Finding the pressure that gives MnZn3Te3Se (Amm2) a chosen lattice parameter c

Which pressure gives MnZn3Te3Se (Amm2) a lattice parameter c of 12.073 Å, within 0.020 Å? We find out by calculation with PET-OMat-S in UPET. Only the settings 0, 1, 2 and 4 GPa are open to us.

The search starts at 0 GPa, which gives 12.249 Å.
So far the value is too high. We know that pressure usually shortens the lattice parameters. The search therefore moves to 1 GPa. The result is 12.161 Å.
The last two runs define a straight line. That line hits the target at roughly 2.0 GPa. The run at 2 GPa, the nearest setting, gives 12.086 Å.
The result is close enough to 12.073 Å. The search is complete after three runs.